This search looks for a crystal with a Debye temperature of 546 K, within 20 K, among 10 crystals of three elements. Each candidate is calculated separately with PET-OMat-S+D3(BJ) as implemented in UPET 0.3.1. The volume per atom of each candidate is known from earlier calculations and is listed below.

| candidate | structure | volume per atom (Å³) |
|---|---|---|
| Al3InN4 | P-43m | 11.60 |
| LuNiSb | half-Heusler | 19.66 |
| Ga5As4P | Cm | 22.36 |
| CrSbO4 | Cmcm | 12.50 |
| InPS4 | I-4 | 23.59 |
| Cd2TeSe | R3m | 31.64 |
| Ga2InAs3 | P3m1 | 24.82 |
| Mg2PI | R-3m | 22.69 |
| Cd3Te2Se | P3m1 | 32.63 |
| Si3Sn3N8 | C2 | 12.18 |

Within crystals of three elements, earlier results associate a larger volume per atom mostly with a lower Debye temperature, which guides the choice. The first candidate is InPS4, with a calculated Debye temperature of 223 K. Since the value falls short of the target, the search moves to a smaller volume per atom and takes Al3InN4 (11.60 Å³). Its result is 686 K. This is above the target, so a crystal with a larger volume per atom is taken next: LuNiSb, with a volume per atom of 19.66 Å³. It gives 326 K. A straight line through the last two results places the target at a volume per atom of about 14.73 Å³. Of the remaining candidates, CrSbO4 comes closest, at 12.50 Å³, and gives 387 K. As the result lies below the target, Si3Sn3N8 is chosen next for its smaller volume per atom of 12.18 Å³. It yields 540 K. This lies within the tolerance, which identifies this crystal as the one sought.